Search over share of Fe replaced by Ru for a wanted volume per atom of FeSn (P6/mmm)

Runs with PBEsol in the unnamed code were made to find the share of Fe replaced by Ru at which FeSn (P6/mmm) had a volume per atom of 17.125 Å³, within 0.100 Å³. The set of settings at which runs could be made was restricted to 0, 33.3, 66.7, 83.3 and 100 %.

A first calculation was made at 100 %. The result was 19.292 Å³. A value that was too high came from the first run, which had used the setting at the end of the range. The search therefore continued with 66.7 % on the only side left, and this run gave 18.826 Å³. The last step had gone the right way but not far enough, so the next run was made at 33.3 %, further on. It gave 17.980 Å³. The previous step moved in the right direction without reaching the target, so the search continued at 0 %, which gave 17.111 Å³. With the result within the tolerance around the target of 17.125 Å³, the search was complete after four runs.